At what biaxial strain in the (001) plane does the mean nearest-neighbour distance of Cu3AgAs4S4 (Pm) reach 2.268 Å, to within 0.001 Å? This is answered with a series of PBEsol calculations in VASP 6.6.1. No intermediate settings are available, as runs are limited to -3, -2, -1 and 0 %.

At 0 %, the initial run yields 2.281 Å.

Because stretching a crystal usually moves its atoms apart and the current value is too high, the workflow selects −1 % as the next setting. It returns 2.274 Å.

A straight line through the last two runs reaches the target at about −1.9 %. The nearest available setting is −2 %, which gives 2.268 Å.

That is within the tolerance of the target value, and no further runs are needed.

Each run discussed in this section appears in the table below, listed in the order in which it was made.

```
strain (%)  mean nearest-neighbour distance (Å)
0                                         2.281
−1                                        2.274
−2                                        2.268
```